The aim is to find, among 12 crystals of the Cu3Au type, one with an elastic constant C44 of 121.0 GPa, within 6.0 GPa. Candidates are calculated one after the other with MACE-MPA-0 in MACE.

Earlier calculations give the mean nearest-neighbour distance of each candidate:

```
candidate  mean nearest-neighbour distance (Å)
Ru3Mo                                   2.7353
VZn3                                    2.7084
CaPb3                                   3.5008
Ni3Ge                                   2.5288
AlNi3                                   2.5183
Fe3Au                                   2.6741
ScIn3                                   3.2074
Ti3Zn                                   2.8377
Co3Au                                   2.6176
VPd3                                    2.7658
GaPt3                                   2.7881
TaRh3                                   2.7599
```

For crystals of the Cu3Au type, earlier results link a larger mean nearest-neighbour distance to a lower elastic constant C44 in most cases. Candidates are chosen with this in mind.

1. The first candidate is CaPb3. Its elastic constant C44 comes out as 18.3 GPa.
2. Since the value is below the target, the search moves to a smaller mean nearest-neighbour distance. GaPt3, at 2.7881 Å, yields 85.7 GPa.
3. The value is too low. The candidate Co3Au has a smaller mean nearest-neighbour distance, 2.6176 Å, and its result is 112.5 GPa.
4. The last two results define a straight line that reaches the target at a mean nearest-neighbour distance of about 2.5635 Å. The next candidate, Ni3Ge (2.5288 Å), gives 106.1 GPa.
5. The result for Ni3Ge moved away from the target, against the rule of thumb. The mean nearest-neighbour distance alone does not decide the outcome. The search continues. Since the value is below the target, the search moves to a smaller mean nearest-neighbour distance. AlNi3, at 2.5183 Å, yields 123.7 GPa.

This matches 121.0 GPa within the tolerance. The search ends here.